# A target Debye temperature among crystals that contain magnesium

Among 14 crystals that contain magnesium, I looked for one with a Debye temperature of 195.02 K, give or take 10.00 K. Each candidate was calculated separately with LDA in SIESTA 5.4.2. Here is the mean nearest-neighbour distance for each candidate, taken from earlier calculations:

```
candidate                  mean nearest-neighbour distance (Å)
MgS (zinc blende)                                        2.441
MgZnPI (P3m1)                                            2.414
MgS (wurtzite)                                           2.439
Mg2AsBr (R3m)                                            2.555
KMgHBr2 (Pmmm)                                           2.501
MgCdHgSe3 (P3m1)                                         2.593
Mg3NiO4 (Pm-3m)                                          2.068
MgPbSe2 (R-3m)                                           2.828
Mg2TeS (Cm)                                              2.533
MgCd2HgTe4 (I-4)                                         2.777
MgZnSn2O6 (R3)                                           2.023
MgAu (CsCl type)                                         2.800
MgHgS2 (R3m)                                             2.460
RbMgF3 (cubic perovskite)                                2.156
```

The earlier results for crystals that contain magnesium point to a trend: a larger mean nearest-neighbour distance mostly goes along with a lower Debye temperature. That's what guides the choice here. First up: MgCd2HgTe4, with a Debye temperature of 152.27 K. That's too low, so next is a crystal with a smaller mean nearest-neighbour distance: MgCdHgSe3, at 2.593 Å. It gives 167.79 K. That's below the target. Next is Mg2AsBr, whose mean nearest-neighbour distance is smaller at 2.555 Å, and it gives 193.37 K. This crystal fits 195.02 K, which means the search is over after three runs.